The question: at which biaxial strain in the (100) plane does the density of Ag3Sb (Pmm2) reach 9.449 g/cm³, within 0.004 g/cm³? Calculations with r2SCAN in VASP 6.6.1 answer it. Only the settings -2, -1, 0, +1 and +2 % are open to us.

The starting point is +1 %. There the value is 9.315 g/cm³. At this point the value is too low. A known fact helps here: stretching a crystal usually lowers its density. It points the search toward 0 %. The value for 0 % is 9.393 g/cm³.

By a linear estimate, the target lies at about −0.7 %. The nearest setting available is −1 %, which yields 9.447 g/cm³. That result is close enough to the target of 9.449 g/cm³. The search stops here.